Screening crystals that contain gallium by transverse speed of sound

Among 12 crystals that contain gallium, one with a transverse speed of sound of 3.21 km/s is sought, within 0.07 km/s. The candidates are calculated one by one with SevenNet-l3i5 in SevenNet.

The table below lists the mean nearest-neighbour distance of each candidate. These values come from earlier calculations.

\begin{tabular}{lr}
\hline
candidate & mean nearest-neighbour distance (Å) \\
\hline
AlGa2In2Sb5 (Imm2) & 2.727 \\
ScAlGaInSe6 (R3) & 2.606 \\
GaAlP2 (P-4m2) & 2.377 \\
Ca3Al2GaSb (Imm2) & 2.873 \\
HfGa2Cu2SnO8 (Imm2) & 2.026 \\
ScGaO3 (R32) & 2.014 \\
YGaO3 (R3c) & 2.023 \\
YGaN2 (P3m1) & 2.040 \\
AlGa3In2P6 (P3m1) & 2.409 \\
GaNi5As (P4/mmm) & 2.396 \\
AlGa4As4N (I-4m2) & 2.356 \\
YScGaN3 (Cm) & 2.063 \\
\hline
\end{tabular}

Earlier results for crystals that contain gallium show a trend. Those with a larger mean nearest-neighbour distance mostly have a lower transverse speed of sound. This trend guides the choice of candidates.

1. The first candidate is ScAlGaInSe6. Its transverse speed of sound comes out as 1.85 km/s.
2. This lies below the target. Next is YGaO3, whose mean nearest-neighbour distance is smaller, at 2.023 Å. Its result is 3.25 km/s.

This matches the target of 3.21 km/s within the tolerance. The search ends with this crystal.